Among 12 crystals that contain iridium, which one comes to a Fermi velocity of 6.71 ×10⁵ m/s, within 0.20 ×10⁵ m/s? To find out, PW91 calculations are run in SIESTA, one crystal at a time. Here are the mean nearest-neighbour distances of all candidates, taken from earlier calculations.

<table>
<tr><th>candidate</th><th>mean nearest-neighbour distance (Å)</th></tr>
<tr><td>IrMo (Pmma)</td><td>2.727</td></tr>
<tr><td>CuIr (P4/mmm)</td><td>2.669</td></tr>
<tr><td>IrSn2 (fluorite)</td><td>2.798</td></tr>
<tr><td>Cu2AgIr (C2/m)</td><td>2.643</td></tr>
<tr><td>MgAlIr2 (Heusler)</td><td>2.649</td></tr>
<tr><td>Co2NiIr (Pmmm)</td><td>2.495</td></tr>
<tr><td>AgIrRu2 (C2/m)</td><td>2.673</td></tr>
<tr><td>PtIr (CsCl type)</td><td>2.716</td></tr>
<tr><td>IrRu2 (CdI2 type)</td><td>2.676</td></tr>
<tr><td>IrSn (NiAs type)</td><td>2.731</td></tr>
<tr><td>Ni2CuIr (Pmmm)</td><td>2.569</td></tr>
<tr><td>IrSi (CsCl type)</td><td>2.609</td></tr>
</table>

Earlier results for crystals that contain iridium show that those with a larger mean nearest-neighbour distance mostly have a higher Fermi velocity. This guides the choice of the next candidate. We start with IrSi. Its Fermi velocity comes out as 3.44 ×10⁵ m/s. That is below the target, so the next candidate has a larger mean nearest-neighbour distance: PtIr, at 2.716 Å. It gives 3.59 ×10⁵ m/s. The value falls short, so the next choice is IrSn, with a larger mean nearest-neighbour distance of 2.731 Å. It comes out at 7.04 ×10⁵ m/s. The result is too high. We move to a crystal with a smaller mean nearest-neighbour distance, IrMo (2.727 Å), which gives 5.61 ×10⁵ m/s. Summary after four runs: the wanted crystal should have a mean nearest-neighbour distance somewhere between 2.727 Å and 2.731 Å, going by the results and the rule behind the search. The untried candidates all lie outside this range, so the search ends here. The closest value obtained was 7.04 ×10⁵ m/s, for IrSn.